Which of the crystals of space group Im-3m that contain ruthenium reaches the wanted net spin moment per atom

The question here is which of 9 crystals of space group Im-3m that contain ruthenium has a net spin moment per atom of 0.35 μB, within 0.06 μB. The net spin moment per atom is calculated for one candidate at a time with PBEsol in VASP. Earlier calculations already provide the volume per atom for every candidate, and these values are collected in the following table.

```
candidate  volume per atom (Å³)
Ni3Ru5                   12.469
PtRu7                    13.995
Ti4Al3Ru                 15.253
Cu3Ru5                   12.893
Co7Ru                    11.088
Ti3Ru5                   14.016
Fe7Ru                    11.413
Rh3Ru5                   13.815
CoRu7                    13.410
```

In earlier results for crystals of space group Im-3m that contain ruthenium, crystals whose volume per atom is larger mostly have a net spin moment per atom that is smaller, which serves as a guide for the selection.

1. For Ti4Al3Ru, the first crystal calculated, the net spin moment per atom is 0.17 μB.
2. Since the result lies below the target, a crystal with a smaller volume per atom is taken next: Ti3Ru5, at 14.016 Å³, which gives 0.18 μB.
3. With the last result too low, Rh3Ru5 is chosen next for its smaller volume per atom of 13.815 Å³. Its calculation gives 0.28 μB.
4. The result falls short of the target, so the search moves to CoRu7, whose volume per atom of 13.410 Å³ is smaller. It gives 0.40 μB.

This crystal is therefore the one the search was looking for, and the search ends after four runs.